### Change in volume per atom of GeSn (zinc blende) as a function of pressure

The question is: what pressure brings the change in volume per atom of GeSn (zinc blende) to -9.7 %, to within 0.3 %? The calculations use PBE in GPAW. For this question, the set of allowed settings is fixed: 1.5, 3, 4.5 and 6 GPa.

Run 1 is at 4.5 GPa and gives -7.7 %. The value is above the target. With only one run we cannot tell which way to move, so we try 1.5 GPa. The result is -3.0 %. A straight line through the last two runs reaches the target at about 5.8 GPa. The nearest available setting is 6 GPa, and it gives -9.7 %. The value is close enough to the target of -9.7 %, so no further run is needed.